This search examines 15 crystals of space group P4/nmm for a shear modulus of 27.5 GPa, with a tolerance of 6.0 GPa. Each candidate is calculated individually with PET-OMAD-S, using UPET 0.3.1.

Values of the mean nearest-neighbour distance from earlier calculations are listed below for all candidates.

```
candidate,mean nearest-neighbour distance (Å)
RbLiSe,2.8980
KMgBi,3.2037
NaInSi,2.8706
LaAgSb2,3.0245
TaNbN,2.1967
HfNbC2,2.2303
TaRuN,2.1275
WMoO6,1.8160
ZrAg,2.8740
SrClF,2.6660
CaMgSi,2.8423
KCdSb,3.1401
ScInN2,2.2238
CaZn2Ge2,2.6190
CuIr,2.5822
```

The choice of candidates is guided by earlier results for crystals of space group P4/nmm, in which a larger mean nearest-neighbour distance mostly accompanies a lower shear modulus.

The first candidate is HfNbC2, with a calculated shear modulus of 161.6 GPa. This is too high, so a crystal with a larger mean nearest-neighbour distance is taken next. The choice is KCdSb, with a mean nearest-neighbour distance of 3.1401 Å, and it gives 12.8 GPa. A linear estimate from the last two results places the target near a mean nearest-neighbour distance of 3.0502 Å. The nearest remaining candidate is LaAgSb2, with 3.0245 Å, which yields 28.7 GPa. This result matches the target within the tolerance, so the crystal is the one being looked for. The search required three runs.